We have 12 crystals that contain yttrium and want the one whose lattice thermal conductivity at 300 K is 5.1 W/(m K), within 0.2 W/(m K). Each candidate gets its own PET-OMAD-S calculation in UPET, one after another.

Each candidate's transverse speed of sound is already known from earlier calculations, and the table below lists them:

| candidate | transverse speed of sound (km/s) |
|---|---|
| YScAl2N4 (P2/m) | 4.927 |
| YScIn2N4 (P2/m) | 3.670 |
| YTaO4 (C2/c) | 3.163 |
| Y2Sc2InN5 (C2/m) | 4.349 |
| RbYS2 (R-3m) | 2.693 |
| YTlSe2 (R-3m) | 1.856 |
| YPtSb (half-Heusler) | 2.329 |
| KYS2 (R-3m) | 3.012 |
| YSc2In2N5 (R-3m) | 4.143 |
| YScN2 (Pmmn) | 5.055 |
| YPO4 (I4_1/amd) | 3.906 |
| YSc2InN4 (R-3m) | 4.382 |

We lean on earlier results for crystals that contain yttrium here, which show that those with a higher transverse speed of sound mostly also have a higher lattice thermal conductivity at 300 K.

Our first pick is YScN2. It comes out at 10.0 W/(m K). The result is too high, so a crystal with a lower transverse speed of sound comes next: YScIn2N4, with a transverse speed of sound of 3.670 km/s. It gives 7.2 W/(m K). The linear estimate from the last two results is a transverse speed of sound of about 2.631 km/s. Of those left, RbYS2 is nearest, with 2.693 km/s, and it comes out at 4.1 W/(m K). A straight line through the last two results puts the target at a transverse speed of sound of about 3.008 km/s. Among the candidates left, KYS2 comes nearest with 3.012 km/s, and it gives 4.6 W/(m K). Following a straight line through the last two results lands at a transverse speed of sound near 3.331 km/s. YTaO4, at 3.163 km/s, is the nearest remaining match, and it gives 5.1 W/(m K). This is the one we wanted, and the search ends after five runs.